Finding the pressure that gives CoNi4Si10 (I4/m) the wanted lattice parameter c

The question was at which pressure the lattice parameter c of CoNi4Si10 (I4/m) reached 5.368 Å, within 0.006 Å. I answered it with calculations using PBEsol in SIESTA. I was limited to runs at 0, 2.5, 5 and 10 GPa, so no intermediate settings were tried.

The first run, at 0 GPa, gave 5.399 Å. With the result too high, I used the fact that pressure usually shortens the lattice parameters to pick the side of the next step. 2.5 GPa gave 5.371 Å. The result was within the tolerance, which ended the search after two runs.